# Finding the biaxial strain in the (0001) plane that gives TiHgB2O6 (R-3) a chosen mean nearest-neighbour distance

The question is at which biaxial strain in the (0001) plane the mean nearest-neighbour distance of TiHgB2O6 (R-3) reaches 1.5343 Å, within 0.0006 Å. Calculations with PBEsol in VASP answer it. The available runs are limited to -1.5, -0.75, 0, +0.75 and +1.5 %.

The search starts at 0 %. This gives 1.5388 Å. The result so far is too high. Since stretching a crystal usually moves its atoms apart, the next setting is −0.75 %. It gives 1.5356 Å. The value moved toward the target but did not reach it. So the next run is at −1.5 %, further along. It gives 1.5326 Å. The best available setting is −0.75 %, with 1.5356 Å. It is not within the tolerance of the target, 1.5343 Å. The target falls between the results of the neighbouring settings −1.5 % and −0.75 %. Interpolating linearly between them gives about −1.08 %.